The search covers 8 crystals that contain silicon for a band gap of 5.619 eV ± 0.200 eV. Each candidate is calculated separately with PBE0@PBE in GPAW 26.7.0. The calculations used structures previously relaxed with r2SCAN. Each candidate's mean atomic mass is known in advance:

| candidate | structure | mean atomic mass (u) |
|---|---|---|
| Ca2Si | antifluorite | 36.08 |
| ZrSi2GeO8 | P3m1 | 29.00 |
| ZnSiN2 | Pna2_1 | 30.37 |
| Si7Sn | P-4m2 | 39.41 |
| ZrSi3Ge2N8 | C2 | 30.91 |
| SiO2 | C222_1 | 20.03 |
| Si7Sn | Cm | 39.41 |
| SiGeO4 | I4_1md | 27.45 |

Earlier results for crystals that contain silicon show that those with a higher mean atomic mass mostly have a smaller band gap. This guides the choice of the next candidate. The first candidate is Si7Sn (P-4m2), with a band gap of 1.393 eV. ZrSi2GeO8 follows, chosen for its lower mean atomic mass of 29.00 u. Result: 6.729 eV. Linear estimate: mean atomic mass near 31.17 u. The nearest remaining candidate, ZrSi3Ge2N8 at 30.91 u, gives 4.028 eV. From a straight line through the last two points, the target lies at a mean atomic mass of roughly 29.78 u. ZnSiN2, with 30.37 u, comes closest and gives 5.597 eV. The target is met within the tolerance, and this crystal ends the search.